We want the density of TaNbAsP (Imm2) to come to 9.88 g/cm³, within 0.02 g/cm³, by changing the pressure. Calculations with MACE-MPA-0 in MACE show when it does. Only the settings 0, 2.5, 5, 7.5 and 10 GPa are available for runs.

At 5 GPa, the first result is 9.77 g/cm³.

Because pressure raises the density, a value that is too low points to 7.5 GPa. That run gives 9.87 g/cm³. That is close enough to 9.88 g/cm³, so we stop.